# Y6ScGaN8 (C2/m): dependence of the volume per atom on strain along [010] under uniaxial stress

Calculations with PBEsol in Quantum ESPRESSO 7.5 were used to find the strain along [010] under uniaxial stress that brings the volume per atom of Y6ScGaN8 (C2/m) to 13.283 Å³ within 0.020 Å³. The computed settings are restricted to -3, -1.5, 0, +1.5 and +3 %.

The search starts at 0 %, with a result of 13.338 Å³. It is known that stretching a crystal usually gives it more volume. As the value so far is too high, the next run used -3 % and yielded 13.149 Å³. From a straight line through the previous two runs, the target is expected at about -0.9 %. The next run was therefore made at -1.5 % and gives 13.245 Å³. Between the adjacent settings -1.5 % and 0 % the result passes the target of 13.283 Å³, but at neither setting is it within the tolerance. The best available setting is -1.5 % (13.245 Å³). Interpolating linearly gives approximately -0.9 %.

The runs are collected below in the order in which they were made.

```
strain (%)	volume per atom (Å³)
0	13.338
-3	13.149
-1.5	13.245
```